Among 14 crystals of space group Fm-3m, a crystal with a density of states near the Fermi level of 0.464 states/eV per atom, within 0.040 states/eV per atom, was sought. Candidates were calculated one after another with PBE in SIESTA.

Before the search, the volume per atom of every candidate was available from earlier work, and these values were tabulated as follows.

<table>
<tr><th>candidate</th><th>volume per atom (Å³)</th></tr>
<tr><td>Cu3Au</td><td>13.697</td></tr>
<tr><td>Cu3Sn</td><td>14.588</td></tr>
<tr><td>NiCu3</td><td>11.674</td></tr>
<tr><td>Sr2MgBiO6</td><td>14.411</td></tr>
<tr><td>Zn3Au</td><td>15.087</td></tr>
<tr><td>FeCu2H6</td><td>6.281</td></tr>
<tr><td>Ca3Cd</td><td>32.384</td></tr>
<tr><td>AlRu3</td><td>14.145</td></tr>
<tr><td>W3Mo</td><td>16.092</td></tr>
<tr><td>Ca3Mg</td><td>35.344</td></tr>
<tr><td>Nb3Mo</td><td>17.494</td></tr>
<tr><td>ZrTaCl6</td><td>29.459</td></tr>
<tr><td>Ba2TiMoO6</td><td>13.298</td></tr>
<tr><td>Ag3Mo</td><td>17.276</td></tr>
</table>

For crystals of space group Fm-3m, a larger volume per atom had mostly coincided with a higher density of states near the Fermi level in earlier results, so candidates were selected with this in mind.

1. First, Nb3Mo was calculated, with a result of 1.103 states/eV per atom.
2. Since the result was too high, the next candidate was chosen with a smaller volume per atom. This was FeCu2H6 (6.281 Å³), which gave 0.473 states/eV per atom.

The search was complete when FeCu2H6 gave 0.473 states/eV per atom, meeting the target of 0.464 states/eV per atom after two runs.